Search among films that contain tantalum for a target density of states near the Fermi level

A crystal with a density of states near the Fermi level of 0.68 states/eV per atom, to within 0.01 states/eV per atom, is to be found among 9 films that contain tantalum. Each candidate is calculated in turn with PBE in the unnamed code.

Values of the mean nearest-neighbour distance from earlier calculations are given below for all candidates.

```json
[
  {"candidate": "TaWSi2Ge2(100)", "crystal structure": "–", "film": "8 Å, Ge at the surface", "mean nearest-neighbour distance (Å)": 2.61},
  {"candidate": "TaW2Mo(001)", "crystal structure": "–", "film": "9 Å, Ta at the surface", "mean nearest-neighbour distance (Å)": 2.70},
  {"candidate": "ZrHf2Ta3N6(10-10)", "crystal structure": "P-62m", "film": "13.7 Å", "mean nearest-neighbour distance (Å)": 2.17},
  {"candidate": "TaW(010)", "crystal structure": "Cmmm", "film": "13.9 Å", "mean nearest-neighbour distance (Å)": 2.76},
  {"candidate": "TaNb2CN2(010)", "crystal structure": "Imm2", "film": "6.6 Å", "mean nearest-neighbour distance (Å)": 2.14},
  {"candidate": "Ta2C(001)", "crystal structure": "Fd-3m", "film": "4.4 Å", "mean nearest-neighbour distance (Å)": 2.17},
  {"candidate": "TaReW(10-10)", "crystal structure": "–", "film": "8 Å, Re at the surface", "mean nearest-neighbour distance (Å)": 2.57},
  {"candidate": "TiTaAlC(11-20)", "crystal structure": "P-3m1", "film": "6.2 Å", "mean nearest-neighbour distance (Å)": 2.23},
  {"candidate": "ScTaCo2(110)", "crystal structure": "P4/mmm", "film": "8.7 Å", "mean nearest-neighbour distance (Å)": 2.52}
]
```

The choice was guided by earlier results for films that contain tantalum, in which the density of states near the Fermi level is mostly higher where the mean nearest-neighbour distance is larger.

The first candidate is TaNb2CN2(010), and its density of states near the Fermi level comes out as 0.56 states/eV per atom. Since the value is too low, a candidate with a larger mean nearest-neighbour distance is chosen. TiTaAlC(11-20) (2.23 Å) gives 0.61 states/eV per atom. A crystal with a larger mean nearest-neighbour distance is required, as the last value is too low. ScTaCo2(110), whose mean nearest-neighbour distance is 2.52 Å, yields 0.67 states/eV per atom. The target 0.68 states/eV per atom is thereby met, so this crystal was taken as the one looked for.